## Target formation energy across crystals that contain niobium

This search looks for a formation energy of -0.7190 eV/atom, within 0.1000 eV/atom, among 12 crystals that contain niobium, calculating one candidate at a time with MACE-MPA-0 in MACE 0.3.16.

From earlier calculations, the candidates have the following mean nearest-neighbour distances:

| candidate | structure | mean nearest-neighbour distance (Å) |
|---|---|---|
| Nb4CN3 | P-3m1 | 2.2010 |
| ZrNbC2 | P4/nmm | 2.2599 |
| NbMnGe4 | C2/m | 2.6835 |
| Ta2NbAlCN3 | Pmm2 | 2.1268 |
| KSrNb2O6 | P4/mmm | 2.1992 |
| KLaNb2O6 | P4/mmm | 2.1913 |
| Ta2NbN3 | Pmc2_1 | 2.0627 |
| TaNbCoRu5 | Immm | 2.7372 |
| Nb5CN4 | R-3m | 2.2134 |
| Zr2HfNbO8 | I-4 | 2.0256 |
| NbW2MoC4 | Cmm2 | 2.1992 |
| LiNb2O5 | Cmmm | 2.0794 |

The choice draws on earlier results for crystals that contain niobium: there, a larger mean nearest-neighbour distance usually comes with a higher formation energy.

The first candidate is TaNbCoRu5, with a formation energy of -0.1416 eV/atom. This is too high, so the next candidate has a smaller mean nearest-neighbour distance: NbMnGe4, at 2.6835 Å. It gives -0.1000 eV/atom. Contrary to the rule, the result for NbMnGe4 is further from the target. Other factors besides the mean nearest-neighbour distance play a part, and the search proceeds. Since the result lies above the target, ZrNbC2 comes next, with a smaller mean nearest-neighbour distance of 2.2599 Å. Its value is -0.7230 eV/atom. This is the crystal the search was looking for.